Finding the biaxial strain in the (0001) plane that gives Y3AlCdS7 (P6_3) the wanted density

This entry tracks the search for the biaxial strain in the (0001) plane that brings the density of Y3AlCdS7 (P6_3) to 4.207 g/cm³, within 0.005 g/cm³, using PBEsol calculations in VASP. We only have calculations at -0.75, 0, +0.75 and +1.5 %, so those are the settings to choose from.

The search begins at +0.75 %, with a result of 4.239 g/cm³. The value so far is too high. Since stretching a crystal usually lowers its density, the next setting to try is +1.5 %, which gives 4.210 g/cm³. This is close enough to the target of 4.207 g/cm³, and the search ends after two runs.